Protocol: setting the density of WP2 (Cmc2_1) through the biaxial strain in the (001) plane

We look for the biaxial strain in the (001) plane that brings the density of WP2 (Cmc2_1) to 9.332 g/cm³ within 0.020 g/cm³, calculating with r2SCAN+SOC in the unnamed code. Within this protocol, a run can be made at each of -2, -1, 0, +1 and +2 %, and at no setting outside this list.

A first calculation at 0 % returns 9.205 g/cm³.
The present result is too low, and stretching a crystal usually lowers its density. This points to -1 % as the next setting. There the value comes out at 9.329 g/cm³.
With this the target of 9.332 g/cm³ is met within the tolerance, and the search is complete.